Search over biaxial strain in the (001) plane for a target mean nearest-neighbour distance in Be2Cd3Se4S (I-4m2)

The search described below seeks the biaxial strain in the (001) plane at which Be2Cd3Se4S (I-4m2) has a mean nearest-neighbour distance of 2.414 Å, within 0.002 Å, with every run done with PET-OMat-S+D3(BJ) in UPET. Runs are available at -3, -1.5, 0, +1.5 and +3 % and at no other settings, which means the setting in question can only be one of these.

The first run, at 0 %, gives 2.423 Å.
It is known that stretching a crystal usually moves its atoms apart. With the current value too high, this pointed the search toward -1.5 %, and the run there gave 2.414 Å.
That is close enough to 2.414 Å to fall within the tolerance, and no further runs were needed.